For CoNiSi4 (R-3m), the goal is a mean nearest-neighbour distance of 2.2830 Å within 0.0010 Å, and the biaxial strain in the (0001) plane that gives it is sought through r2SCAN calculations in VASP. Runs are possible at -2, -1, 0, +1 and +2 % only, so the answer has to be one of these settings.

At 0 %, the first run yields 2.2898 Å. With the value too high, the choice of the next setting follows from the fact that stretching a crystal usually moves its atoms apart. It is -2 %, with a result of 2.2758 Å.

According to a straight line through the two latest runs, the target should be met near -1.0 %. The nearest setting, -1 %, gives 2.2835 Å. Here the target of 2.2830 Å is met within the tolerance, after three runs in total.